Adjusting thickness of a film with (110) faces in ZnSe (zinc blende) until the minimum direct gap matches the target

I want to find the thickness of a film with (110) faces at which the minimum direct gap of ZnSe (zinc blende) reaches 2.16 eV, within 0.01 eV, using PBEsol+D3(BJ) calculations in SIESTA. I can only run the calculations at 6, 8, 10 and 12 Å.

At 12 Å the result is 1.93 eV. My starting point was already at the end of the range, and the result there was too low. That leaves only one direction to go, so the next run was 8 Å, which gave 2.13 eV.

Closer, but not there yet. Going further in the same direction, 6 Å gives 2.16 eV. This is within tolerance, so the search ends after three runs.